# Screening of crystals of space group Pmm2 that contain bromine for formation energy

Among 12 crystals of space group Pmm2 that contain bromine, a crystal with a formation energy of −1.192 eV/atom within 0.040 eV/atom is sought. The formation energy is obtained for one candidate after another from PBE+D3(BJ) calculations in VASP.

The candidates and their mean nearest-neighbour distance, as obtained in earlier calculations, are listed in the table below.

| candidate | mean nearest-neighbour distance (Å) |
|---|---|
| SrPbAsBr | 2.8748 |
| In2BrClO2 | 2.3088 |
| Ti2BrN2Cl | 2.1744 |
| MgZnI2Br2 | 2.5559 |
| CdHgI2Br2 | 2.7199 |
| MgPbI2Br2 | 2.7942 |
| Zr2BrN2Cl | 2.3208 |
| CdHg3Br8 | 2.6551 |
| CdHg3I5Br3 | 2.7433 |
| ZrTiBr2N2 | 2.2599 |
| LaNbBr2N2 | 2.3670 |
| Hf2BrN2Cl | 2.3020 |

For crystals of space group Pmm2 that contain bromine, earlier results indicate that the formation energy is mostly higher where the mean nearest-neighbour distance is larger. This trend is used to select the next candidate. The first candidate is Zr2BrN2Cl, whose formation energy comes out as −1.835 eV/atom. The result lies below the target, so CdHgI2Br2 is taken next because of its larger mean nearest-neighbour distance of 2.7199 Å. It gives −0.751 eV/atom. A linear estimate from the last two results places the target near a mean nearest-neighbour distance of 2.5575 Å. The closest remaining candidate is MgZnI2Br2, at 2.5559 Å. Its result is −1.184 eV/atom. The search is therefore complete, with this crystal as the result after three runs.